Volume per atom of Zn5TeSe3S (Imm2) as a function of biaxial strain in the (001) plane

For Zn5TeSe3S (Imm2), the biaxial strain in the (001) plane is to be found at which the volume per atom equals 23.807 Å³ to within 0.030 Å³. The question is answered by calculations with PBE, using the unnamed code. No settings other than -1.6, -0.8, 0, +0.8 and +1.6 % were considered in the calculations.

The search is started at 0 %, where 23.964 Å³ is obtained.

The next run used −1.6 %, which gave 23.620 Å³. This setting was chosen on the side indicated by physics, since stretching a crystal usually gives it more volume and the preceding value was too high.

By a linear estimate from the last two runs, the target lies at about −0.73 %. The run is made at the nearest available setting, −0.8 %, and gives 23.795 Å³.

The deviation from the target is within the tolerance. The search was therefore closed.